The aim is to identify, from 12 crystals of four elements, a crystal whose mean nearest-neighbour distance equals 1.76 Å with a tolerance of 0.03 Å. Candidates are calculated one after another with PBEsol+D3(BJ) in SIESTA 5.4.2. The mean atomic mass, already known for every candidate, is listed below.

<table>
<tr><th>candidate</th><th>mean atomic mass (u)</th></tr>
<tr><td>In4BSb2P3 (Cm)</td><td>80.65</td></tr>
<tr><td>In2SiGeO7 (Cm)</td><td>40.21</td></tr>
<tr><td>Sb2As2Te5Se (Pm)</td><td>111.03</td></tr>
<tr><td>AlInSbP (P-4m2)</td><td>73.63</td></tr>
<tr><td>NaCdHBr2 (Pmmm)</td><td>59.24</td></tr>
<tr><td>AlCdAsSe (R3m)</td><td>73.32</td></tr>
<tr><td>BaCaC2O6 (R-3m)</td><td>29.74</td></tr>
<tr><td>ZnCu2GeSe4 (I-4)</td><td>72.62</td></tr>
<tr><td>AlGa6As5N2 (Cm)</td><td>60.57</td></tr>
<tr><td>NaAgAu2F8 (I422)</td><td>56.40</td></tr>
<tr><td>LiAgBi2O6 (R3)</td><td>62.88</td></tr>
<tr><td>Cs2NaBiF6 (Fm-3m)</td><td>61.18</td></tr>
</table>

In the case of crystals of four elements, earlier work shows that a higher mean atomic mass is largely associated with a larger mean nearest-neighbour distance, and the search is steered accordingly. For the first candidate, In4BSb2P3, the calculated mean nearest-neighbour distance is 2.38 Å. As this exceeds the target, a crystal with a lower mean atomic mass is chosen next: In2SiGeO7, with 40.21 u, which gives 1.78 Å. The target is reproduced within the tolerance, and this crystal is accordingly selected.